Which of the crystals of four elements has the wanted effective hole mass

Which of 10 crystals of four elements has an effective hole mass of 0.793 mₑ, within 0.060 mₑ? The effective hole mass is calculated for one candidate at a time. The calculations use PBE in FLEUR MaX-R8.1. These calculations used fixed structures. They had been relaxed earlier with LDA.

The table below shows the band gap for each candidate. These values come from earlier calculations.

```
candidate   structure  band gap (eV)
ZnCdHgTe3        Imm2           0.40
CsPbBr2Cl      P4/mmm           1.38
CsPbBrCl2      P4/mmm           1.43
Cs2RbBiF6       Fm-3m           4.72
Rb2LiBiCl6     P4/mmm           1.48
Zr2GeSnO8        Immm           1.98
Cs2InBiF6       Fm-3m           1.54
Hf2AgIrSn2        R3m           0.78
AlGa2InO6          R3           3.00
Cs2AgBiF6       Fm-3m           2.60
```

Earlier results cover crystals of four elements. In them, the effective hole mass is mostly larger where the band gap is larger. This helps decide which candidate to try. The first candidate is Cs2InBiF6. Its effective hole mass comes out at 0.265 mₑ. This lies below the target. A larger band gap should help. Cs2AgBiF6 is taken next, with a band gap of 2.60 eV. The result is 0.754 mₑ. The value lies within the tolerance. The crystal we wanted has been found.